Which of the crystals that contain selenium has the wanted width of the top valence band

Among 9 crystals that contain selenium, we look for one that reaches a width of the top valence band of 2.29 eV, within 0.03 eV, calculating each candidate with PBE+D3(BJ) in the unnamed code. Each candidate comes with a known mean atomic mass, as listed below:

| candidate | structure | mean atomic mass (u) |
|---|---|---|
| WSe2 | P6_3/mmc | 113.93 |
| InSe | P6_3/mmc | 96.90 |
| GaSe | R3m | 74.35 |
| GeSe | GeS type | 75.80 |
| GaSe | P6_3/mmc | 74.35 |
| WSe2 | 2H-MoS2 type | 113.93 |
| Bi2Se3 | tetradymite | 130.97 |
| MoSe2 | 2H-MoS2 type | 84.63 |
| SnSe2 | CdI2 type | 92.22 |

Earlier results for crystals that contain selenium show that those with a higher mean atomic mass mostly have a smaller width of the top valence band, and this guides the choice of the next candidate.

A first calculation for WSe2 (P6_3/mmc) yields 1.52 eV.

Too low, so we pick a crystal with a lower mean atomic mass, namely GaSe (R3m) at 74.35 u. It yields 2.31 eV.

This value meets the target of 2.29 eV, so the search has found its crystal.